**A target effective electron mass among crystals of two elements**

Among 17 crystals of two elements, one with an effective electron mass of 0.312 mₑ, within 0.030 mₑ, is wanted. Calculations with GLLB-SC in GPAW treat one candidate at a time. The crystal structures had been relaxed beforehand with a different method, rev-vdW-DF2. Earlier calculations give the band gap of every candidate. These values are collected in the following table.

\begin{tabular}{lrr}
\hline
candidate & structure & band gap (eV) \\
\hline
SnSe & Pnma & 1.1 \\
BAs & P3m1 & 0.9 \\
SnO & Cmc2\_1 & 2.6 \\
PbI2 & R-3m & 3.7 \\
BN & Fmm2 & 6.0 \\
BN & P6\_3/mmc & 6.3 \\
MoO3 & Pnma & 3.3 \\
BAs & P-6m2 & 1.0 \\
WTe2 & P6\_3/mmc & 1.2 \\
PbBr2 & R-3m & 4.5 \\
MoS2 & R3m & 1.4 \\
GeC & P6\_3/mmc & 1.5 \\
SiC & P6\_3/mmc & 2.1 \\
GeO & Cmc2\_1 & 3.2 \\
GeF2 & Pnma & 6.5 \\
Sn5O6 & P2\_1/c & 3.0 \\
TlF & P4/nmm & 5.2 \\
\hline
\end{tabular}

The choice is guided by a trend seen in earlier results for crystals of two elements. In these, the effective electron mass is mostly larger where the band gap is larger.

The first candidate is PbI2. Its effective electron mass comes out as 0.395 mₑ. The next candidate, GeO, has a smaller band gap of 3.2 eV, since the last result was too high. It gives 0.416 mₑ. Contrary to the rule of thumb, GeO takes the result further from the target. Other factors besides the band gap must play a part. We go on. Since the value is too high, the next candidate should have a smaller band gap. For SiC (2.1 eV), the result is 0.277 mₑ. Through the two latest results we draw a straight line, which meets the target near a band gap of 2.4 eV. We take SnO, with 2.6 eV, and obtain 0.325 mₑ. The target is reached with SnO, which gives 0.325 mₑ.